Finding the biaxial strain in the (010) plane that gives Si2GeO6 (C2) a target minimum direct gap

The aim is to find the biaxial strain in the (010) plane at which Si2GeO6 (C2) has a minimum direct gap of 4.695 eV to within 0.004 eV, using PBE in VASP 6.6.1. Calculations can only be run at the following settings: 0, +0.5, +1 and +1.5 %.

At 0 % the result is 4.749 eV. Starting from an extreme setting gave a value above the target. That leaves only the settings on one side, and +0.5 % comes next, at 4.725 eV. From the last two runs, a linear estimate gives roughly +1.12 %. The run at +1 %, the closest available, yields 4.696 eV. This is close enough to 4.695 eV, and the search ends after three runs.